**Finding the biaxial strain in the (001) plane that gives SnO (P4/nmm) a chosen volume per atom**

For SnO (P4/nmm), we search for the biaxial strain in the (001) plane that brings the volume per atom to 17.74 Å³, allowing a deviation of 0.04 Å³. All runs use PBE+D3(BJ) in VASP 6.6.1. Only the following settings are available for runs: 0, +1.2, +2.4 and +3.6 %.

The first run, at +2.4 %, gives 18.01 Å³. Our current result is too high. We know that stretching a crystal usually gives it more volume, and this tells us to move to 0 %. There the value is 17.48 Å³. The linear estimate from the last two runs is about +1.2 %. The nearest setting we can use is +1.2 %, and it yields 17.76 Å³. We can stop here: at +1.2 % the value is 17.76 Å³, close enough to the target of 17.74 Å³.